The aim is to find the biaxial strain in the (0001) plane at which MgZnTe2 (P3m1) has a volume per atom of 30.7 Å³, to within 0.1 Å³. Calculations were performed with LDA using SIESTA 5.4.2. The search is restricted to the computed settings, namely -2.4, -1.2, 0, +1.2 and +2.4 %.

The run at -1.2 %, the first of the series, gives 29.8 Å³.
As stretching a crystal usually gives it more volume, and the value obtained so far was too low, the search continued with 0 %. The result was 30.3 Å³.
A straight line through the last two runs reaches the target at about +1.0 %. The nearest available setting is +1.2 %, which gives 30.7 Å³.
This is within the tolerance, and the search ends here.